# Finding the pressure that gives VZn3 (Cu3Au type) the wanted mean nearest-neighbour distance

Using LDA in SIESTA, we look for the pressure at which the mean nearest-neighbour distance of VZn3 (Cu3Au type) equals 2.5943 Å to within 0.0020 Å. Keep in mind that calculations are available only at 0, 2, 4 and 8 GPa, so the answer has to be one of these settings.

We start at 0 GPa and obtain 2.6166 Å. So far the result is too high. Recall that pressure usually brings the atoms closer together. Following that, we try 2 GPa next and obtain 2.6071 Å. A linear estimate from the last two points puts the target near 4.7 GPa. We take the closest setting, 4 GPa, and obtain 2.5941 Å. This meets the target of 2.5943 Å within the tolerance, so no further runs are needed.

For reference, here are all the runs in the order they were carried out.

```json
[
  {"pressure (GPa)": 0, "mean nearest-neighbour distance (Å)": 2.6166},
  {"pressure (GPa)": 2, "mean nearest-neighbour distance (Å)": 2.6071},
  {"pressure (GPa)": 4, "mean nearest-neighbour distance (Å)": 2.5941}
]
```